Using rSCAN in VASP, we go through 12 crystals that contain potassium one at a time, looking for a band gap of 3.672 eV within 0.100 eV. The structures used here had already been relaxed with PBEsol. For each candidate we already know the mean atomic mass, shown in the table below.

```json
[
  {"candidate": "KNa3Br2O", "structure": "Immm", "mean atomic mass (u)": 40.6},
  {"candidate": "KLaZrBiO6", "structure": "F-43m", "mean atomic mass (u)": 57.4},
  {"candidate": "K6SeC", "structure": "R-3m", "mean atomic mass (u)": 40.7},
  {"candidate": "KLaSn2O6", "structure": "P4/mmm", "mean atomic mass (u)": 51.1},
  {"candidate": "KAlAgF5", "structure": "Pmmm", "mean atomic mass (u)": 33.6},
  {"candidate": "K2TeI3Br3", "structure": "R3m", "mean atomic mass (u)": 91.8},
  {"candidate": "K4H3Br", "structure": "Pm-3m", "mean atomic mass (u)": 29.9},
  {"candidate": "K2SnCl6", "structure": "Fm-3m", "mean atomic mass (u)": 45.5},
  {"candidate": "K2Na2Br2O", "structure": "I4/mmm", "mean atomic mass (u)": 42.9},
  {"candidate": "K4TaInCl12", "structure": "R-3m", "mean atomic mass (u)": 48.8},
  {"candidate": "K3NaS2O8", "structure": "P-3m1", "mean atomic mass (u)": 23.7},
  {"candidate": "K2Mg5Sn3", "structure": "I4/mmm", "mean atomic mass (u)": 55.6}
]
```

We can use a trend from earlier results. For crystals that contain potassium, the band gap is mostly smaller where the mean atomic mass is higher. The first candidate is K3NaS2O8, and its band gap comes out as 6.276 eV. Above the target, so we choose K4TaInCl12, whose mean atomic mass of 48.8 u is higher, and obtain 2.032 eV. The last two results, joined by a straight line, suggest a mean atomic mass of about 39.1 u. Nearest among the rest is KNa3Br2O with 40.6 u, and it comes out at 1.823 eV. Contrary to the tendency, the result for KNa3Br2O moves away from the target. Other factors besides the mean atomic mass matter, and we go on. Since the result is below the target, we pick K4H3Br, with a lower mean atomic mass of 29.9 u. Result: 3.639 eV. This is the crystal we were looking for, found after four runs.